For Ga3In3AsP5 (Cm), we search for the share of Ga replaced by Al that gives a lattice parameter c of 10.8058 Å within 0.0010 Å, using PBE in VASP 6.6.1. A run is possible at 0, 33.3, 66.7, 83.3 and 100 %, and at no setting in between or beyond.

Starting at 33.3 %, the calculation gives 10.7962 Å. Too low, but one run leaves the direction unknown. We therefore run at 83.3 %, which yields 10.7822 Å. We reverse the direction and run at 0 %, which returns 10.8054 Å. That matches the target of 10.8058 Å within the tolerance, and the search ends after three runs.

Here, in chronological order, are all the runs covered above.

| share replaced (%) | c (Å) |
|---|---|
| 33.3 | 10.7962 |
| 83.3 | 10.7822 |
| 0 | 10.8054 |